# Searching among crystals that contain aluminium for a crystal with a chosen band gap

The aim is to find which of 11 crystals that contain aluminium has a band gap of 1.14 eV, within 0.10 eV, calculating one candidate at a time with G0W0@PBE in VASP 6.6.1. Before these calculations, all structures were relaxed with PBEsol.

Known values of mean atomic mass for the candidates are collected below.

```
candidate          mean atomic mass (u)
AlGaIn2S6 (R3)                       52
AlGaB2O6 (R-3)                       21
LaAlP2 (P3m1)                        57
AlGa2InO6 (P-3m1)                    38
Al3GaAs3P (Pm)                       51
Al2Ga2As3P (Cm)                      56
Al3SbAs2 (Imm2)                      59
Al2InP3 (I-4m2)                      44
Sc2AlInN4 (P-4m2)                    36
Al2CO (P-6m2)                        20
Al3Sb2As (P3m1)                      67
```

For crystals that contain aluminium, earlier results indicate that band gap mostly falls where mean atomic mass is higher. The search uses this to pick candidates. Starting with Al3SbAs2, the calculation gives 1.68 eV. Too high. Next is Al3Sb2As, whose mean atomic mass of 67 u is higher, with a result of 1.13 eV. With this result the crystal that was looked for has been found.